Selecting from crystals that contain hafnium by band gap

Using VASP 6.6.1 with HSE06, we calculate the band gap of 12 crystals that contain hafnium, one at a time, until one reaches 0.9 eV within 0.2 eV. The geometries used here come from earlier relaxations with PBE+D3(BJ).

The table below gives the known mean atomic mass of every candidate.

| candidate | structure | mean atomic mass (u) |
|---|---|---|
| HfMoTeSe3 | P3m1 | 106.49 |
| LiHf2CuSe5 | Cmcm | 91.37 |
| HfTiN2Cl2 | P2_1/m | 54.21 |
| HfTeSe | P3m1 | 128.35 |
| HfTiBrCl7 | P1 | 55.44 |
| ZrHf3Se8 | P2/m | 104.87 |
| HfIN | R-3m | 106.47 |
| HfSeS | P2_1/m | 96.51 |
| ZrHfCl8 | P2 | 55.33 |
| HfTaSe3S | P3m1 | 104.74 |
| HfSnO4 | P-3m1 | 60.20 |
| HfWSe2S2 | P3m1 | 97.40 |

Since earlier results for crystals that contain hafnium mostly pair a higher mean atomic mass with a smaller band gap, we choose candidates accordingly.

The first candidate is HfWSe2S2, with a band gap of 0.0 eV. The result is below the target. Next is LiHf2CuSe5, with a lower mean atomic mass of 91.37 u, giving 1.0 eV. This crystal is the one we were looking for, and the search ends here after two runs.